Here we look for a crystal among 13 films with (11-20) faces that contain molybdenum with a density of states near the Fermi level of 0.930 states/eV per atom, within 0.020 states/eV per atom, calculating the density of states near the Fermi level with PBEsol in GPAW 26.7.0 candidate by candidate. Here are the candidates together with their mean nearest-neighbour distance, as found in earlier calculations.

\begin{tabular}{lrrr}
\hline
candidate & crystal structure & film & mean nearest-neighbour distance (Å) \\
\hline
Mo5P2C3(11-20) & – & 7 Å, P at the surface & 2.205 \\
MoC(11-20) & WC type & 8.7 Å & 2.113 \\
IrMo(11-20) & WC type & 9.6 Å & 2.622 \\
Mo5Si2C3(11-20) & – & 7 Å, Si at the surface & 2.235 \\
TaMoC2(11-20) & P-6m2 & 5.9 Å & 2.074 \\
MoSiC2(11-20) & P6\_3mc & 7.7 Å & 1.888 \\
KAgMo2C2(11-20) & P-6m2 & 9.3 Å & 2.205 \\
WMoC2(11-20) & P-6m2 & 8.7 Å & 2.118 \\
RuMo(11-20) & WC type & 5.5 Å & 2.570 \\
NbMoB4(11-20) & P6/mmm & 7.7 Å & 1.956 \\
Ta2MoB6(11-20) & – & 9 Å, Mo at the surface & 1.972 \\
MoB2(11-20) & P6/mmm & 7.6 Å & 1.936 \\
MoSi3C4(11-20) & P3m1 & 4.6 Å & 1.839 \\
\hline
\end{tabular}

For films with (11-20) faces that contain molybdenum, earlier results point to a simple pattern: the mean nearest-neighbour distance and the density of states near the Fermi level tend to rise together. A larger mean nearest-neighbour distance mostly means a higher density of states near the Fermi level, and the choice follows from that. The first crystal calculated is Mo5P2C3(11-20). Its density of states near the Fermi level is 0.565 states/eV per atom. The value falls short, so the search turns to RuMo(11-20), whose mean nearest-neighbour distance is larger at 2.570 Å. Its result is 1.170 states/eV per atom. That is above the target. Next comes Mo5Si2C3(11-20), with a smaller mean nearest-neighbour distance of 2.235 Å, and it gives 0.600 states/eV per atom. After three runs, the search ends without a match. The results so far and the rule that guided the search point to a mean nearest-neighbour distance between 2.235 Å and 2.570 Å, but none of the untried candidates falls in that range. The closest result was that of RuMo(11-20), at 1.170 states/eV per atom.